Finding the pressure that gives Ga4AsP3 (Amm2) a chosen mean nearest-neighbour distance

The task is to find the pressure at which Ga4AsP3 (Amm2) has a mean nearest-neighbour distance of 2.344 Å, to within 0.002 Å. The calculations use r2SCAN in the unnamed code. Only the following settings are available for runs: 0, 1.5, 3 and 6 GPa.

Starting at 0 GPa, we find 2.370 Å. Because pressure usually brings the atoms closer together, a result that is too high points toward 1.5 GPa. Running at 1.5 GPa, we obtain 2.357 Å. A straight line through the last two runs reaches the target at about 3.0 GPa. The nearest available setting is 3 GPa, which gives 2.345 Å. We have reached the target of 2.344 Å within the tolerance, which ends the search.